Searching crystals of four elements for a chosen mean nearest-neighbour distance

Here the question is which of 15 crystals of four elements reaches a mean nearest-neighbour distance of 2.28 Å, within 0.03 Å. The candidates are calculated with PBEsol in VASP, one at a time. Each candidate's mean atomic mass is known in advance. The values are as follows.

\begin{tabular}{lrr}
\hline
candidate & structure & mean atomic mass (u) \\
\hline
AlGa2In2Sb5 & R3m & 100.49 \\
BaNi2GeAs & C2/m & 80.45 \\
Nb2WMoAs4 & Pmm2 & 95.66 \\
VCoPb2O6 & Pmm2 & 62.03 \\
Mg2Al3GaO8 & R-3m & 23.38 \\
LiLaTe2O8 & I-4 & 44.09 \\
Ni2Sb2PCl & P2\_1 & 71.22 \\
NbVIn2O6 & R-3 & 46.95 \\
MgHfCu2O4 & P-3m1 & 49.24 \\
Na2LiAlF6 & Fm-3m & 19.39 \\
Li4Mg4As3P & P-43m & 31.73 \\
Al5Sb2AsN2 & C2 & 48.14 \\
NaNb4O5F & P4/mmm & 44.87 \\
La2ZnPd2Sn & Pc & 112.46 \\
Zr4HfC2N3 & I4/mmm & 60.94 \\
\hline
\end{tabular}

Earlier results for crystals of four elements show that those with a higher mean atomic mass mostly have a larger mean nearest-neighbour distance, and this guides the choice of candidates.

The search starts with BaNi2GeAs, which gives 2.52 Å. This is above the target. A lower mean atomic mass should help. Zr4HfC2N3 has a mean atomic mass of 60.94 u, and its result is 2.29 Å. This crystal therefore meets the target, and the search stops after two runs.